Among 14 crystals of space group P-3m1, we look for a maximum zone-centre phonon frequency without LO shift of 125 cm⁻¹, within 30 cm⁻¹. Calculations with PBE in VASP handle one candidate at a time.

The mean nearest-neighbour distance of every candidate is known from previous calculations. Here they are.

<table>
<tr><th>candidate</th><th>mean nearest-neighbour distance (Å)</th></tr>
<tr><td>LaAl2Pb2</td><td>2.9830</td></tr>
<tr><td>In3Pt2</td><td>2.7629</td></tr>
<tr><td>CsTlBr2</td><td>3.4913</td></tr>
<tr><td>MgCd2Se2S</td><td>2.7663</td></tr>
<tr><td>HfTi2C3</td><td>2.2109</td></tr>
<tr><td>ScGa2InSe6</td><td>2.5969</td></tr>
<tr><td>K2BaS2</td><td>3.1203</td></tr>
<tr><td>Ta2VC3</td><td>2.1777</td></tr>
<tr><td>K3BrCl2</td><td>3.3321</td></tr>
<tr><td>Cs3BrCl2</td><td>3.6546</td></tr>
<tr><td>Mg2HgSe3</td><td>2.7899</td></tr>
<tr><td>LaYAl2O6</td><td>1.9595</td></tr>
<tr><td>Ti3CN2</td><td>2.1278</td></tr>
<tr><td>K3LiCr2O8</td><td>1.9341</td></tr>
</table>

Among crystals of space group P-3m1, a larger mean nearest-neighbour distance usually goes with a lower maximum zone-centre phonon frequency without LO shift. The search uses this as a guide.

Starting with CsTlBr2, we get 87 cm⁻¹. This is below the target. A candidate with a smaller mean nearest-neighbour distance should help, and K2BaS2 has one, at 3.1203 Å. Its result is 195 cm⁻¹. A straight line through the last two results puts the target at a mean nearest-neighbour distance of about 3.3608 Å. Of the candidates left, K3BrCl2 comes nearest, at 3.3321 Å. It gives 121 cm⁻¹. The result falls within the tolerance. This is the crystal the search set out to find.